# Thickness of a film with (10-10) faces and the density of states near the Fermi level of Al3NiCu2 (P-3m1)

At which thickness of a film with (10-10) faces does the density of states near the Fermi level of Al3NiCu2 (P-3m1) come to 0.364 states/eV per atom, within a tolerance of 0.010 states/eV per atom? This is established through calculations with PBE using CP2K 2026.2. Structural relaxation preceded these calculations and was performed with PBEsol. Results can be obtained at 3.6, 7.1, 10.7 and 14.3 Å, and at no other settings.

An initial calculation at 3.6 Å yields 0.479 states/eV per atom. A result above the target at the outermost setting leaves only one direction open for the search. The calculation proceeds to 10.7 Å, which gives 0.295 states/eV per atom. The target lies between the results at 3.6 Å and 10.7 Å. The next run is therefore made at 7.1 Å, between these two settings, and gives 0.363 states/eV per atom. This value lies within the tolerance, and the search concludes.